## Looking through crystals that contain germanium for the required minimum optical phonon frequency

This search covers 15 crystals that contain germanium. The target is a minimum optical phonon frequency of 114.7 cm⁻¹, with a tolerance of 4.0 cm⁻¹, and I calculate the candidates singly with MACE-MPA-0 in MACE 0.3.16.

The table below gives the bulk modulus of each candidate, as known from earlier calculations.

| candidate | structure | bulk modulus (GPa) |
|---|---|---|
| Si6Ge5Sn | P3m1 | 75 |
| ZrGeO4 | Cmmm | 196 |
| NiReGe | half-Heusler | 195 |
| Ti2Pt2SiGe | R3m | 169 |
| Ti3VSi4Ge4 | Imm2 | 108 |
| NiMoGe | I4mm | 176 |
| TiNiGe | P-62m | 159 |
| Ni4SiGe3 | R3 | 140 |
| Ta2NbSi4Ge2 | C2 | 221 |
| ZrCoGe2 | P4/nmm | 132 |
| HfGeO4 | I4_1md | 185 |
| VSiGe | P4mm | 145 |
| BaSrZrGeO6 | F-43m | 153 |
| Si4Ge3Sn3 | Imm2 | 64 |
| HfNbSiGeO8 | I-4m2 | 205 |

Among crystals that contain germanium, earlier results show that a higher bulk modulus mostly goes with a higher minimum optical phonon frequency. I let this guide which candidate to try.

The first calculation, for HfGeO4, gives 86.2 cm⁻¹.

Since the result is too low, I moved to Ta2NbSi4Ge2, whose bulk modulus is higher at 221 GPa. The result is 113.7 cm⁻¹.

This crystal meets the target of 114.7 cm⁻¹, and I stopped the search here.